The task is to find, among 10 crystals that contain gallium, one with an effective electron mass of 0.21 mₑ, to within 0.03 mₑ. Each candidate is calculated separately with revPBE+D3(BJ) in CP2K 2026.2. The crystal structures were relaxed beforehand with PBE, a different method from the one used for the values here.

Previous calculations provide the minimum direct gap of each candidate. They are listed in the table below.

| candidate | minimum direct gap (eV) |
|---|---|
| AlGaIn3N5 (Cm) | 0.40 |
| LiGaSn2O6 (R3) | 2.03 |
| Al2GaN3 (P6_3mc) | 3.05 |
| AlGaIn3P5 (Cm) | 1.04 |
| AlGa2InO6 (Cm) | 2.20 |
| GaInSn2O6 (R3) | 1.52 |
| Al2GaIn2P5 (R3m) | 1.02 |
| AlGa5N6 (Cm) | 2.11 |
| AlGa2BAs4 (Pm) | 0.61 |
| Al2GaF9 (P-3m1) | 6.13 |

To choose among the candidates, we use what earlier results for crystals that contain gallium show: a larger minimum direct gap mostly comes with a larger effective electron mass.

The first calculation, for GaInSn2O6, gives an effective electron mass of 1.24 mₑ.

Since the result lies above the target, we turn to a crystal with a smaller minimum direct gap. This is AlGaIn3N5, at 0.40 eV, and it gives 0.07 mₑ.

The last two points, on a straight line, reach the target at a minimum direct gap near 0.53 eV. The nearest candidate still untried is AlGa2BAs4 (0.61 eV), which gives 0.20 mₑ.

The search ends with this crystal, after three runs.